**Picking a crystal by its surface energy from films that contain zinc**

We search 13 films that contain zinc for one with a surface energy of 1.050 J/m², allowing 0.050 J/m² either way. Each candidate is calculated on its own, with MACE-MPA-0+D3(BJ) in MACE.

Here is the mean nearest-neighbour distance for each candidate, as found in earlier calculations:

| candidate | crystal structure | film | mean nearest-neighbour distance (Å) |
|---|---|---|---|
| InGaZnO4(11-20) | R3m | 5.0 Å | 1.955 |
| ZnHgSeS(11-20) | R3m | 4.1 Å | 2.380 |
| Zn3Cd2Se2S3(11-20) | R3m | 8.0 Å | 2.371 |
| ZnCdTe2(010) | Cm | 8.8 Å | 2.671 |
| MgZn4O5(110) | I4/mmm | 8.5 Å | 2.132 |
| Zn4CdTeSe4(100) | Imm2 | 8.2 Å | 2.465 |
| MgZn3O4(010) | Amm2 | 7.9 Å | 1.920 |
| ZnCdO2(010) | Cm | 8.6 Å | 2.004 |
| Mg2ZnCdO4(11-20) | P3m1 | 6.7 Å | 1.962 |
| ZnSe2(110) | Pa-3 | 6.6 Å | 2.443 |
| ZnSiN2(11-20) | P3m1 | 6.1 Å | 1.758 |
| ZnSn2O5(001) | Cmcm | 10.3 Å | 1.997 |
| MgZnSeS(11-20) | P3m1 | 10.1 Å | 2.380 |

Here is a helpful pattern from earlier results: among films that contain zinc, the surface energy mostly falls as the mean nearest-neighbour distance rises. So we let the mean nearest-neighbour distance guide our choice.

1. The first candidate is MgZnSeS(11-20), which gives 0.529 J/m².
2. We are below the target, which points to a smaller mean nearest-neighbour distance. The next candidate is MgZn4O5(110), with a mean nearest-neighbour distance of 2.132 Å, and it gives 1.091 J/m².

We have found our crystal, so the search is finished.